Target: a lattice parameter c of 10.014 Å ± 0.010 Å for Hf3TiO8 (I-42m), by adjusting the pressure. Calculations: PET-OMAD-S+D3(BJ), UPET. The calculations can be run at 0, 4, 8, 12 and 16 GPa and at no other settings.

The first run, at 4 GPa, gives 10.159 Å. The current result is too high, and pressure usually shortens the lattice parameters. The search therefore moves to 8 GPa and obtains 10.087 Å. From a linear estimate the target lies at about 12.1 GPa. Running at the nearest setting, 12 GPa, yields 10.019 Å. With this result inside the tolerance, the search is complete.